The aim is to find the strain along [1-100] under uniaxial stress at which GaAlAs2 (R3m) has a volume per atom of 22.67 Å³ to within 0.03 Å³. Each run is a GFN1-xTB calculation in tblite. No settings other than -3, -1.5, 0, +1.5 and +3 % can be run.

At 0 %, the first calculation yields 22.82 Å³.

Because stretching a crystal usually gives it more volume, a value that is too high points to −1.5 % as the next setting. That run gives 22.68 Å³.

The run at −1.5 % gives 22.68 Å³, which is close enough to 22.67 Å³. In total, two runs were needed.